The search is among 12 crystals of two elements. The target is a density of 10.9 g/cm³, within 0.4 g/cm³. Calculations are made singly, with LDA in VASP. The mean atomic mass of each candidate is available beforehand. It is shown here.

```
candidate   structure  mean atomic mass (u)
Al3Os2         I4/mmm                 92.28
PdSe2            Pa-3                 88.12
HfS2            Fd-3m                 80.87
Si3Ge            R-3m                 39.22
RuW            P4/mmm                142.45
CuPt             Amm2                129.31
Ag3Pd            Cmmm                107.51
Zr2Zn          I4/mmm                 82.61
SrO         NiAs type                 51.81
W3N2             R-3m                115.91
HfSi        NiAs type                103.29
HfZn3      Cu3Au type                 93.66
```

Earlier results are available for crystals of two elements. They show that those with a higher mean atomic mass mostly have a higher density, and the candidates are chosen accordingly.

The first candidate is RuW. Its density comes out as 16.5 g/cm³. Too high a value is found. Next comes Ag3Pd, whose mean atomic mass is lower, at 107.51 u. The result is 11.5 g/cm³. A linear estimate points to a mean atomic mass of about 103.32 u. Among the remaining crystals, HfSi is closest (103.29 u). For it, 9.0 g/cm³ is found. Among the untried candidates, none has a mean atomic mass between 103.29 u and 107.51 u. This interval is where the wanted crystal is expected, given the results so far and the search rule. The search is therefore ended without a hit. The closest value was 11.5 g/cm³, for Ag3Pd.